**Share of Ca replaced by Mg as a control on the mean nearest-neighbour distance of Ca4LiB3N6 (Im-3m)**

For Ca4LiB3N6 (Im-3m), the question is which share of Ca replaced by Mg yields a mean nearest-neighbour distance of 1.6961 Å within 0.0040 Å. Calculations with r2SCAN, carried out in the unnamed code, provide the answer. Calculations are available only at the following settings: 0, 25, 50, 75 and 100 %.

Starting at 100 %, the result is 1.6630 Å.

With the extreme setting already giving too low a value, the search can only proceed in one direction. The next run therefore uses 75 %, and the value it gives is 1.6793 Å.

From a linear estimate based on the last two runs, the target should lie near 49 %. A run at the nearest available setting, 50 %, gives 1.6974 Å.

That result is close enough to the target, so no further runs are needed. In total the search took three runs.